## Screening crystals of space group C2/m that contain oxygen for a target band gap

The search covered 12 crystals of space group C2/m that contain oxygen, and the aim was a band gap of 4.6 eV, within 0.2 eV. The band gap was obtained for each candidate in turn with WC in Quantum ESPRESSO. The atomic positions and cells had been relaxed with PBEsol before the present calculations were made.

For every candidate, the mean atomic mass had been known beforehand. The values are given below.

| candidate | mean atomic mass (u) |
|---|---|
| AlFeBi2O6 | 59.7 |
| In2Si2O7 | 36.2 |
| Bi4BrNO4 | 99.4 |
| AlRuBi2O6 | 64.2 |
| Bi4INO4 | 104.1 |
| NaVO2 | 26.5 |
| Y2Si2O7 | 31.5 |
| Ru3PbO8 | 53.2 |
| Mg2P2O7 | 20.2 |
| VPO5 | 23.1 |
| LiNbO3 | 29.6 |
| Al2O3 | 20.4 |

Previous results had indicated that, among crystals of space group C2/m that contain oxygen, a higher mean atomic mass usually meant a smaller band gap, and candidates were chosen with this in view.

The search began with AlRuBi2O6, which gave 0.0 eV. The value lay below the target. The next candidate therefore had a lower mean atomic mass: Mg2P2O7, with 20.2 u, which gave 5.5 eV. A linear estimate from the last two results placed the target near a mean atomic mass of 27.4 u. The closest remaining candidate was NaVO2, with 26.5 u, which gave 0.0 eV. A straight line through the last two results put the target at a mean atomic mass of about 21.2 u. Of the candidates left, Al2O3 came nearest, at 20.4 u, and it gave 4.5 eV. This crystal was therefore the one sought, and the search ended after four runs.